### Identification of a crystal with a target density among crystals that contain tantalum

The aim was to find which of 14 crystals that contain tantalum has a density of 8.0 g/cm³ to within 0.3 g/cm³. Candidates were calculated one after another with UPET at the PET-MAD-S 1.6 level.

The table below summarizes the mean atomic mass of the candidates, which was known prior to the search.

| candidate | structure | mean atomic mass (u) |
|---|---|---|
| Ti2TaAl6 | C222 | 48.7 |
| TaMoC2 | R3m | 75.2 |
| LiTaGaP3 | Ama2 | 58.4 |
| TaNbSi4 | P2 | 64.4 |
| TaSi2 | P6_222 | 79.0 |
| TaNb2VN4 | Pmm2 | 59.2 |
| Ta2AsP | Cm | 116.9 |
| HfTa4NbC6 | P3m1 | 88.9 |
| TaNb2C3 | Immm | 67.1 |
| TaNb3As3P | P1 | 89.4 |
| TaNb4C2N3 | Pm | 61.9 |
| TiTaS2 | Imm2 | 73.2 |
| TaRuGe | P4/nmm | 118.2 |
| Sc2TaBiO8 | I-4 | 50.7 |

The choice of the next candidate was based on earlier results for crystals that contain tantalum, according to which a higher mean atomic mass is mostly accompanied by a higher density.

The search was started with LiTaGaP3, giving 5.9 g/cm³.

As the value was too low, TaSi2 was taken next because of its higher mean atomic mass of 79.0 u. A value of 9.2 g/cm³ was obtained.

A straight line through the last two results put the target at a mean atomic mass of about 71.5 u. Of the candidates left, TiTaS2 came nearest, at 73.2 u, and gave 8.1 g/cm³.

This crystal matches the target of 8.0 g/cm³ within the tolerance and was accordingly taken as the result of the search.